# Finding the biaxial strain in the (0001) plane at which Ca2N (R-3m) reaches a chosen Fermi velocity

Using GPAW 26.7.0 with PBE+D3(BJ), several runs were made to find the biaxial strain in the (0001) plane at which Ca2N (R-3m) has a Fermi velocity of 4.55 ×10⁵ m/s, allowing a difference of 0.01 ×10⁵ m/s. The crystal structures used here had been relaxed beforehand with a different method, PBEsol. It should be kept in mind that runs are possible only at -1.5, -0.75, 0, +0.75 and +1.5 %.

At 0 %, the first calculation gives 4.61 ×10⁵ m/s.

The result lies above the target, but with only one run it is not clear which way to move. A second run at -1.5 % gives 4.74 ×10⁵ m/s.

A straight line through the last two runs reaches the target at about +0.69 %. The nearest setting available is +0.75 %, which gives 4.55 ×10⁵ m/s.

This meets the target of 4.55 ×10⁵ m/s within the tolerance, and the search ends.